For Rb2Se (antifluorite), runs with r2SCAN in VASP 6.6.1 were used to locate the pressure that gives a volume per atom of 36.6 Å³ ± 0.4 Å³. The search is restricted to the computed settings, namely 0, 1, 2 and 4 GPa.

A first calculation at 0 GPa gives 43.5 Å³. As pressure lowers the volume per atom, and the value obtained so far was too high, the search continued with 2 GPa. The result was 39.2 Å³. A straight line through the last two runs reaches the target at about 3.2 GPa. The nearest available setting is 4 GPa, which gives 36.5 Å³. The result is close enough to 36.6 Å³, so no further runs are needed. The search took three runs.